The question is which of 11 crystals that contain lead has a band gap of 2.281 eV, within 0.090 eV. The band gap is calculated for one candidate at a time with LDA in FLEUR. All structures used here come from an earlier relaxation with PBE. The mean atomic mass is already known for every candidate, as listed below.

```
candidate	structure	mean atomic mass (u)
Pb4Te3Se	R-3m	161.32
MgPb2TeO6	Fm-3m	66.23
Al2Pb	Immm	87.05
SnPbO3	P4mm	74.78
La2TiPbO6	R-3	62.89
Pb4SeS3	R-3m	125.49
Cd2PbP2	P-4m2	98.79
PbTe	rock salt	167.40
SrZrTiPbO6	Pmm2	52.99
Ca2TiPbO6	Fm-3m	43.12
MgSn2PbO6	R3	56.49
```

Earlier results for crystals that contain lead suggest that a higher mean atomic mass usually goes with a smaller band gap, and we use that to guide the choice.

1. The first candidate is MgPb2TeO6, with a band gap of 2.092 eV.
2. That falls short, so the next candidate is SrZrTiPbO6, with a lower mean atomic mass of 52.99 u. Its result is 2.333 eV.

This crystal matches the target within tolerance, which ends the search.